Finding the right biaxial strain in the plane normal to [001] for a target pressure of KTaO3 (cubic perovskite)

At what biaxial strain in the plane normal to [001] is the pressure of KTaO3 (cubic perovskite) equal to 2.24 GPa, within 0.50 GPa? We settle this with LDA calculations in the unnamed code. In this set of calculations, runs are possible at -3, -2.4, -1.8 and −0.6 % and nowhere in between.

Our first calculation is at −3 %, and it gives 13.00 GPa. So far the result is too high. We know that stretching a crystal lowers the pressure in it. That points us to −1.8 %, and this run gives 7.26 GPa. A linear estimate from the last two points puts the target near −0.75 %, so we run at −0.6 %, the closest setting, and get 2.25 GPa. This is within the tolerance, and no further runs are needed.